**Finding among crystals that contain oxygen a crystal with a target Young's modulus**

The target was a Young's modulus of 250.8 GPa, with a tolerance of 8.0 GPa, and the candidates were 11 crystals that contain oxygen. Each run used PBE in VASP and covered a single candidate.

Earlier calculations had given the formation energy for every candidate. These values are collected in the following table.

```
candidate	structure	formation energy (eV/atom)
BaPbSO6	F-43m	-1.08
Sr2HfPbO6	P4/mmm	-2.48
LiPdClO6	P312	-0.12
NbAsO5	P4/nmm	-1.93
SiGeO4	I-4m2	-2.04
Zn4S3O	P-43m	-0.89
CsKSnH6O6	R3	-1.33
MgGeO3	Cm	-1.94
GeO2	P3_121	-1.61
SiGe2PbO8	P2	-1.57
Ge2CSO	Cc	-0.17
```

Among crystals that contain oxygen, earlier results showed that the Young's modulus was mostly lower where the formation energy was higher. The search followed this trend. For the first candidate, SiGeO4, the calculation gave 275.6 GPa. Since the last result was too high, a candidate with a higher formation energy was taken. For NbAsO5 (-1.93 eV/atom), 113.6 GPa was obtained. The last value fell short of the target, so MgGeO3, with its lower formation energy of -1.94 eV/atom, was calculated next, giving 137.0 GPa. The search was closed after three runs. Based on what had been computed and on the rule that steered the choice of candidates, a formation energy between -2.04 eV/atom and -1.94 eV/atom was expected for the wanted crystal. No untried candidate fell between those bounds. The result nearest to the goal was 275.6 GPa, obtained for SiGeO4.